Finding the biaxial strain in the (0001) plane that gives Sb4Se3 (R-3m) a desired volume per atom

For Sb4Se3 (R-3m), the biaxial strain in the (0001) plane is sought at which its volume per atom comes to 28.087 Å³, within 0.020 Å³, by means of r2SCAN+D3(BJ) calculations performed with VASP 6.6.1. Calculations are available only at -3, -1.5, 0, +1.5 and +3 %, so the answer can be given only in terms of these settings.

The first setting tried is -3 %, which gives 28.058 Å³.

The present value is too low. Given that stretching a crystal usually gives it more volume, the appropriate step is towards -1.5 %, and the run at that setting returned 28.140 Å³. The search ends without a setting that meets the tolerance. The target of 28.087 Å³ lies between the results at the neighbouring settings -3 % and -1.5 %, yet neither comes close enough, the nearer being -3 % with 28.058 Å³. A straight line between the two results would reach the target at about -2.5 %.